Task: find the pressure at which the volume per atom of Si (diamond) reaches 19.416 Å³, within 0.060 Å³. Calculations with PBEsol in ABINIT. Runs are available only at 0, 1.5, 3, 4.5 and 6 GPa.

First run at 0 GPa gives 20.027 Å³.

Value so far is too high. Since pressure lowers the volume per atom, the next setting is 1.5 GPa, which gives 19.718 Å³.

A line through the last two results gives about 3.0 GPa. Nearest setting is 3 GPa, result 19.433 Å³.

At 3 GPa: 19.433 Å³. Meets 19.416 Å³. Search closed after three runs.